Calculations with AM05 in VASP 6.6.1 were made for one candidate after another, to find among 11 crystals that contain lithium one with an effective hole mass of 1.456 mₑ within 0.060 mₑ. Before these calculations, all structures had been relaxed using PBE. Before the search, the band gap of each candidate was known from earlier calculations. The values were these.

```
candidate     structure  band gap (eV)
Li2GeSeS2            Cc          1.933
LiNbO3              R3c          3.479
Li2GeSe3             Cc          1.583
Li3AgB4C4          P2/m          0.485
Li2GaInO4         P-6m2          2.088
LiTa2HO6             R3          3.303
Li4AlGa2InO8         C2          2.839
LiYTeSe            P3m1          0.992
Li2GaInO4        C222_1          2.345
LiV2HO6              R3          2.165
LiNb2HO6             R3          3.036
```

Among crystals that contain lithium, a larger band gap had mostly gone with a larger effective hole mass in earlier results, and the candidates were chosen accordingly.

The first candidate was Li2GeSe3, with an effective hole mass of 0.577 mₑ. Since the value was below the target, the search moved to a larger band gap with Li4AlGa2InO8, at 2.839 eV, which gave 1.800 mₑ. A linear estimate from the last two results placed the target near a band gap of 2.486 eV. The closest remaining candidate was Li2GaInO4 (C222_1), at 2.345 eV, which gave 1.399 mₑ. The result matched the target of 1.456 mₑ within the tolerance, so this crystal was the one sought.